# Screening niobium-doped crystals that contain oxygen by maximum gap near the Fermi level

Which of 9 niobium-doped crystals that contain oxygen has a maximum gap near the Fermi level of 2.06 eV, within 0.08 eV? To find out, I calculated the maximum gap near the Fermi level with PBE in the unnamed plane-wave code for one candidate after another.

Earlier calculations give the change in volume per atom for all candidates. I list them below.

\begin{tabular}{lrrr}
\hline
candidate & crystal structure & defect & change in volume (\%) \\
\hline
TiCoO3 & R-3 & Nb-doped, cell of 40 atoms & 1.19 \\
Ba2TiSnO6 & Fm-3m & Nb-doped, cell of 40 atoms & 2.48 \\
ZrHf3O8 & Amm2 & Nb-doped, cell of 24 atoms & -0.62 \\
Zr3TiO8 & I-42m & Nb-doped, cell of 48 atoms & -0.29 \\
MgSeO4 & Cmcm & Nb-doped, cell of 36 atoms & 1.53 \\
Ba4Ti2PtO10 & Cmce & Nb-doped, cell of 34 atoms & 2.01 \\
Zr4HfO10 & I4/m & Nb-doped, cell of 60 atoms & -0.22 \\
ZrHfSiGeO8 & I-4 & Nb-doped, cell of 48 atoms & -0.64 \\
Si3GeO8 & Cmmm & Nb-doped, cell of 48 atoms & 1.79 \\
\hline
\end{tabular}

For niobium-doped crystals that contain oxygen, the earlier data suggest a pattern: the change in volume per atom and the maximum gap near the Fermi level mostly move in opposite directions. So when I needed a smaller maximum gap near the Fermi level, I looked at candidates with a larger change in volume per atom.

For the first candidate, Nb-doped TiCoO3, I obtained 0.32 eV. The result was below the target, so the next run was Nb-doped ZrHf3O8, with its smaller change in volume per atom of −0.62 %. It gave 3.30 eV. A straight line through the last two results puts the target at a change in volume per atom of about 0.13 %. Of the candidates left, Nb-doped Zr4HfO10 comes nearest with −0.22 %, and it gave 2.52 eV. After three runs, I stopped the search without a match. Judging from the results so far and the rule that guided the search, the wanted crystal should have a change in volume per atom between −0.22 % and 1.19 %, but none of the untried candidates lies in that range. The closest result was that of Nb-doped Zr4HfO10, at 2.52 eV.